Using the unnamed code at the PBEsol level, I search for the pressure that brings the Drude plasma energy of Ta (bcc) to 9.297 eV, with a tolerance of 0.010 eV. For this question I was limited to 0, 1.5, 3 and 4.5 GPa.

I start at 3 GPa and obtain 9.225 eV.
Since the result is too low and one run does not indicate the direction, I add a run at 0 GPa, which gives 9.091 eV.
The last two runs, joined by a straight line, put the target at roughly 4.6 GPa. At 4.5 GPa, the nearest available setting, I find 9.291 eV.
The result agrees with 9.297 eV within the tolerance, which concluded the search. In total I made three runs.